Which of the crystals of space group P4mm that contain ruthenium has the wanted density of states near the Fermi level

We seek, among 11 crystals of space group P4mm that contain ruthenium, a crystal with a density of states near the Fermi level of 0.727 states/eV per atom. A deviation of 0.010 states/eV per atom is accepted. Each candidate is calculated separately with PBEsol, using GPAW.

The mean atomic mass requires no new calculation. The table shows it for every candidate.

```json
[
  {"candidate": "Co2Pd2RuSi5", "mean atomic mass (u)": 57.22},
  {"candidate": "TiGaNiRu", "mean atomic mass (u)": 69.34},
  {"candidate": "Ti2Ta2NiRu5", "mean atomic mass (u)": 102.17},
  {"candidate": "MgZrInRu", "mean atomic mass (u)": 82.85},
  {"candidate": "Al3NiRhRu", "mean atomic mass (u)": 57.27},
  {"candidate": "Ti2Al3RhRu4", "mean atomic mass (u)": 68.39},
  {"candidate": "TiCuRuW", "mean atomic mass (u)": 99.08},
  {"candidate": "AlCoCuRu", "mean atomic mass (u)": 62.63},
  {"candidate": "Al3NiCuRu", "mean atomic mass (u)": 50.71},
  {"candidate": "Mn3In2Ru3C2", "mean atomic mass (u)": 72.17},
  {"candidate": "TiAlNiRu", "mean atomic mass (u)": 58.65}
]
```

Earlier results suggest a rule that holds for crystals of space group P4mm that contain ruthenium. Where the mean atomic mass is higher, the density of states near the Fermi level is mostly higher as well. We follow this rule in choosing candidates. First, Co2Pd2RuSi5 is calculated. Its density of states near the Fermi level is 0.531 states/eV per atom. The result lies below the target. We therefore turn to a crystal with a higher mean atomic mass: Mn3In2Ru3C2, at 72.17 u. Its value is 0.644 states/eV per atom. Drawing a straight line through the last two points, we expect the target at a mean atomic mass of roughly 83.15 u. We take MgZrInRu (82.85 u), the nearest remaining. The result is 0.512 states/eV per atom. Against expectation, MgZrInRu moved away from the target. The mean atomic mass is a useful guide, but not a complete one. We proceed. Since the value is too low, we choose TiCuRuW, which has a higher mean atomic mass of 99.08 u. The calculation yields 0.706 states/eV per atom. A straight line through the two latest results suggests a mean atomic mass of about 100.84 u. Since Ti2Ta2NiRu5 lies nearest, at 102.17 u, it is calculated next. The value is 0.728 states/eV per atom. With this result the target is met. The search ends here.